To find the strain along [1-100] under uniaxial stress at which Hf5CN4 (R-3m) has a uniaxial stress of -3.743 GPa (within 0.500 GPa), I ran PET-MAD-S 1.6 calculations in UPET. Only -1.5, -0.75, +0.75 and +1.5 % are available as settings for the runs.

At +1.5 %, the first calculation gives 4.454 GPa. So far the value is too high. The next setting follows from the fact that more stretching needs more tensile stress, which points to -0.75 %. Its result is -2.490 GPa.

A straight line through the last two runs reaches the target at about -1.16 %. The nearest available setting is -1.5 %, which gives -4.882 GPa. Neither -1.5 % nor -0.75 % gets within the tolerance of the target value -3.743 GPa, although the target lies between their results and no setting lies between them. -1.5 % is nearer, at -4.882 GPa. Linear interpolation between the two gives about -1.14 %.